Task: find which of 12 crystals of space group Pmm2 has a longitudinal speed of sound of 5.829 km/s, within 0.100 km/s. Longitudinal speed of sound is calculated one candidate at a time with SevenNet-l3i5 in SevenNet.

The candidates and their volumes per atom, from earlier calculations:

```
candidate	volume per atom (Å³)
Cu3Pd3Sn2	15.6
RhRu11	13.9
Ga4SbAsP2	23.5
TiMoN2	10.2
Al4SbAsP2	23.6
Zn2Hg2Te3S	30.4
In4SbAsP2	29.6
BaZr2PbO6	15.4
VMoN2	9.5
SrTi2PbO6	14.0
ZnCoPdPt	14.3
SrZr2PbO6	15.1
```

For crystals of space group Pmm2, earlier results link a larger volume per atom to a lower longitudinal speed of sound in most cases. This trend guides which candidate comes next.

Candidate one, SrTi2PbO6, yields 4.182 km/s.

The value is too low. VMoN2, whose volume per atom is smaller at 9.5 Å³, gives 8.239 km/s.

A straight line through the last two results puts the target at a volume per atom of about 12.2 Å³. Closest among those left is RhRu11 (13.9 Å³), which gives 5.826 km/s.

With this result inside the tolerance, this crystal is the answer. The search ends.